# Biaxial strain in the (0001) plane needed for a given density in ZrTiN2 (R-3m)

For ZrTiN2 (R-3m), the aim is to locate the biaxial strain in the (0001) plane at which the density equals 6.611 g/cm³ within 0.010 g/cm³. The runs below were done with LDA in VASP 6.6.1. For this question the available runs cover -1, 0, +1 and +2 % only.

Starting at 0 %, the calculation gives 6.685 g/cm³. The value so far is too high, and since stretching a crystal usually lowers its density, the next setting to try is +1 %, which gives 6.610 g/cm³. This result lies within the tolerance, and the search ends. By interpolation, a setting of about +0.99 % would give exactly 6.611 g/cm³.